Search over strain along [001] under uniaxial stress for a target minimum direct gap of CaSiO3 (cubic perovskite)

The target was a minimum direct gap of 7.004 eV, within 0.010 eV, for CaSiO3 (cubic perovskite), to be reached by choosing the strain along [001] under uniaxial stress. The calculations were done with HSE06 in VASP. Only -4.5, -3, -1.5 and 0 % were available as settings for the runs.

The first run, at 0 %, gave 6.913 eV.

Starting from an extreme setting gave a value that was too low. With every remaining setting on one side, -3 % was tried next, and the result was 7.087 eV.

A linear estimate from the last two runs put the target at about -1.6 %, so the next run was at -1.5 %, the closest setting available. It gave 7.000 eV.

Since this lay within the tolerance, the search was complete.